Adjusting the share of Lu replaced by Ti to reach a target volume per atom in LuH2 (fluorite)

At which share of Lu replaced by Ti does the volume per atom of LuH2 (fluorite) come to 10.2 Å³, within 0.2 Å³? This is found out here by a series of calculations with PBEsol, carried out in GPAW. The choice of settings is limited, since a run can be set up only at 0, 25, 50, 75 and 100 %.

The search is started at 25 %, where 9.3 Å³ is obtained. This value is too low. From a single run it cannot be told in which direction to go, so a second run is made at 50 %. It gives 8.4 Å³. By a linear estimate through the last two points, about 0 % would be needed. The run is therefore made at 0 %, the nearest available setting, and gives 10.2 Å³. The result is close enough to the target, 10.2 Å³, and no further runs are needed. In total, three runs were made.